Aim: among 10 crystals that contain gallium, find one with a volume per atom of 9.8 Å³ (tolerance 0.7 Å³). Each candidate is calculated in turn with SevenNet-l3i5, using SevenNet 0.13.0.

Known mean atomic mass for all candidates:

<table>
<tr><th>candidate</th><th>structure</th><th>mean atomic mass (u)</th></tr>
<tr><td>Al2Ga2InSbAs4</td><td>Cm</td><td>73.0</td></tr>
<tr><td>Mg2Al3GaO8</td><td>R-3m</td><td>23.4</td></tr>
<tr><td>GaIn4AsP4</td><td>Cm</td><td>72.8</td></tr>
<tr><td>Ga3InO6</td><td>R32</td><td>42.0</td></tr>
<tr><td>GaInN2</td><td>Cm</td><td>53.1</td></tr>
<tr><td>TaGaSn2O6</td><td>P4/mmm</td><td>58.4</td></tr>
<tr><td>GaSnCl5</td><td>Immm</td><td>52.2</td></tr>
<tr><td>ScGa2InN4</td><td>P-42m</td><td>44.4</td></tr>
<tr><td>Ga3Sb2As</td><td>I-4m2</td><td>87.9</td></tr>
<tr><td>AlGa2In2Sb5</td><td>Imm2</td><td>100.5</td></tr>
</table>

Past results for crystals that contain gallium: where the mean atomic mass is higher, the volume per atom is mostly larger too. Choosing candidates on that basis. The first crystal calculated is GaInN2, giving 13.8 Å³. Result above target. Next candidate ScGa2InN4, whose mean atomic mass of 44.4 u is lower. It gives 13.4 Å³. Going to a lower mean atomic mass because the value is too high: Ga3InO6, mean atomic mass 42.0 u, result 10.9 Å³. That is above the target. Moved to a lower mean atomic mass with Mg2Al3GaO8, at 23.4 u. Result: 10.0 Å³. Match found: this is the crystal that was looked for. Search closed.